For TiW4 (Fmmm), we look for the biaxial strain in the (001) plane that gives a volume per atom of 16.53 Å³ within 0.03 Å³, using EAM calculations in LAMMPS. We restrict the calculations to the settings -1.6, -0.8, 0, +0.8 and +1.6 %, since the setup admits no others.

The first run, at -1.6 %, gives 15.86 Å³. The current value is too low. Since stretching a crystal usually gives it more volume, the search moves to -0.8 %, which gives 16.02 Å³. A straight line through the two latest runs points to about +1.75 %. The closest available setting, +1.6 %, returns 16.52 Å³. This lies within the tolerance, and the search ends after three runs.